Calculations with LDA in SIESTA 5.4.2 are used to find the biaxial strain in the (001) plane at which Cu2GeSe3 (Imm2) has a volume per atom of 21.13 Å³, to within 0.01 Å³. No settings other than -0.5, 0, +0.5 and +1 % were considered in the runs.

At 0 %, the first run yields 21.08 Å³. The result is too low, and stretching a crystal usually gives it more volume. The next setting is therefore +1 %, for which 21.18 Å³ is obtained.

The target is estimated at about +0.50 % by a straight line through the last two points. A run at +0.5 %, the nearest available setting, gives 21.13 Å³. The target is thus met within the tolerance after three runs.